### Mg3Sb2 (P-3m1): finding the right biaxial strain in the (0001) plane for a target density

This search looks for the biaxial strain in the (0001) plane that brings the density of Mg3Sb2 (P-3m1) to 4.013 g/cm³ (tolerance 0.007 g/cm³). Calculations use r2SCAN in VASP. The available settings are limited to -2.25, -1.5, -0.75 and 0 %, and the answer must be sought among these.

Starting point -2.25 %, result 4.156 g/cm³.

The value so far is too high. Since stretching a crystal usually lowers its density, the next run uses -0.75 %, which gives 4.061 g/cm³.

Going by a linear estimate, about +0.01 %. The nearest setting is 0 %, giving 4.016 g/cm³.

This falls within the tolerance of the target, and the search ends after three runs.